The aim was to find the share of Ta replaced by Nb for which the lattice parameter c of TaN (WC type) equals 2.835 Å within 0.002 Å. All runs used MACE-MPA-0 in MACE 0.3.16. Calculations are available only at the following settings: 0, 33.3, 66.7 and 100 %.

The search started at 100 % with a result of 2.881 Å.

Since the initial calculation was performed at the extreme setting and already exceeded the target, the search could continue in one direction only. The setting 33.3 % was examined next and yielded 2.849 Å.

The straight line through the last two points meets the target at roughly 4 %. We therefore ran 0 %, the nearest available setting, and obtained 2.835 Å.

The tolerance is thus satisfied, and the search terminates after three runs.